This section traces a search for the shear strain between [110] and [001] at which the mean nearest-neighbour distance of AlP (zinc blende) equals 2.3418 Å, within 0.0006 Å, based on PBEsol+D3(BJ) calculations performed in VASP. Calculations are available only at the following settings: 0, +1.2, +2.4 and +3.6 %.

The first run, at +1.2 %, gives 2.3460 Å. The value is too high, but with only one point the direction is unclear. A run at 0 % gives 2.3505 Å. The last two runs, joined by a straight line, point to roughly +2.3 %. At +2.4 %, the closest setting available, the value is 2.3417 Å. That result is close enough to the target, so no further runs are needed. In total the search took three runs.